The search described below seeks the share of Cl replaced by Br at which ZrCl4 (P2/c) has a volume per atom of 31.88 Å³, within 0.09 Å³, with every run done with PET-MAD-S 1.6+D3(BJ) in UPET 0.3.1. Runs are available at 0, 37.5, 62.5, 87.5 and 100 % and at no other settings, which means the setting in question can only be one of these.

The search begins at 37.5 %, where the result is 29.38 Å³. The result falls short of the target, and a second point is needed to tell which way to move. At 62.5 %, the value is 30.59 Å³. From a straight line through the last two runs, the target should be reached at about 89 %. The next run is therefore made at 87.5 %, the nearest setting available, and gives 31.61 Å³. The result moved toward the target without reaching it, so the search goes on to 100 %, where the value is 32.07 Å³. The settings 87.5 % and 100 % sit next to each other and their results enclose 31.88 Å³, but both fall outside the tolerance. Of the two, 100 % comes closest, at 32.07 Å³. A straight line drawn between the results meets the target at roughly 95 %.

For reference, the runs discussed so far are listed below in chronological order.

| share replaced (%) | volume per atom (Å³) |
|---|---|
| 37.5 | 29.38 |
| 62.5 | 30.59 |
| 87.5 | 31.61 |
| 100 | 32.07 |